Here the question is which of 11 films with (111) faces gives a density of states near the Fermi level of 0.280 states/eV per atom. A deviation of 0.050 states/eV per atom is allowed. The density of states near the Fermi level is calculated candidate by candidate, using PBEsol in SIESTA. Earlier calculations give the mean nearest-neighbour distance of each candidate. The table lists them.

```
candidate,crystal structure,film,mean nearest-neighbour distance (Å)
Au2Pd3(111),–,"11 Å, Au at the surface",2.7387
Ni2Pd3(111),–,"11 Å, Ni at the surface",2.5673
Pd(111),–,"11 Å, Pd at the surface",2.7280
Sn(111),fcc,8.2 Å,3.1824
RhRu2(111),–,"13 Å, Rh at the surface",2.6308
Ru(111),–,"13 Å, Ru at the surface",2.6145
NiRu2(111),–,"13 Å, Ni at the surface",2.5548
Nb(111),bcc,9.4 Å,2.6854
Co2Pd3(111),–,"11 Å, Co at the surface",2.5635
Ni(111),fcc,14.0 Å,2.4324
Au(111),bcc,13.1 Å,2.7626
```

Earlier results for films with (111) faces show a trend. Those with a larger mean nearest-neighbour distance mostly have a lower density of states near the Fermi level. This guides the choice.

First comes Ni(111). Its result is 1.714 states/eV per atom.

That is too high. So the next crystal should have a larger mean nearest-neighbour distance. The choice is Au(111), with a mean nearest-neighbour distance of 2.7626 Å. It gives 0.257 states/eV per atom.

This crystal meets the target of 0.280 states/eV per atom. The search is complete.